Using PBEsol in VASP 6.6.1, the strain along [11-20] under uniaxial stress is varied until the density of CaMg2Bi2 (P-3m1) lies within 0.008 g/cm³ of 5.723 g/cm³. Only the settings -4.5, -3, -1.5 and 0 % were available for the runs.

At 0 %, the first run yields 5.707 g/cm³. The value so far is too low. Since stretching a crystal usually lowers its density, the next setting is −3 %, which gives 5.786 g/cm³.

The runs at −3 % and 0 % lie on either side of the target, so −1.5 % is chosen next. The result is 5.746 g/cm³. Between −1.5 % and 0 %, two neighbouring settings, the result passes through 5.723 g/cm³, but neither one lies within the tolerance. The nearest result is 5.707 g/cm³ for 0 %. A straight line between them would reach the target at roughly −0.6 %.